The lattice parameter c of Be2SiGeP4 (I-4) is to reach 10.6245 Å, within 0.0200 Å, by a suitable choice of share of P replaced by As. Calculations with r2SCAN in VASP find it. Only the settings 0, 25, 50, 75 and 100 % can be used for runs.

The first run, at 25 %, gives 10.4022 Å.
This is too low, and one run cannot show which way to go, so a second run is made at 0 %. It gives 10.2922 Å.
A linear estimate gives about 76 %. The nearest setting that can be run is 75 %. It gives 10.6320 Å.
This matches 10.6245 Å within the tolerance, which ends the search.